At which biaxial strain in the (110) plane does the density of La4Rh3 (I-43d) come to 7.782 g/cm³? The tolerance is 0.005 g/cm³. To answer this, I ran r2SCAN calculations in GPAW. We were limited to runs at 0, +0.5, +1 and +1.5 %.

At 0 %, the first run gives 7.848 g/cm³.

So far the result is too high. Since stretching a crystal usually lowers its density, the next setting should be +0.5 %. The run with +0.5 % gives 7.816 g/cm³.

A straight line through the last two runs reaches the target at about +1.03 %. The nearest available setting is +1 %. It gives 7.783 g/cm³.

The target of 7.782 g/cm³ is met within the tolerance. The search took three runs.